This entry tracks the search for the biaxial strain in the (0001) plane that brings the volume per atom of TaN (WC type) to 10.67 Å³, within 0.04 Å³, using PBEsol calculations in VASP 6.6.1. Keep in mind that results exist only at -4.5, -3, -1.5 and 0 %.

Starting at -3 %, we get 10.15 Å³. So far the result is too low. We know that stretching a crystal usually gives it more volume, so the search moves to 0 %. That run gives 10.65 Å³. This is close enough to the target of 10.67 Å³, and the search ends after two runs.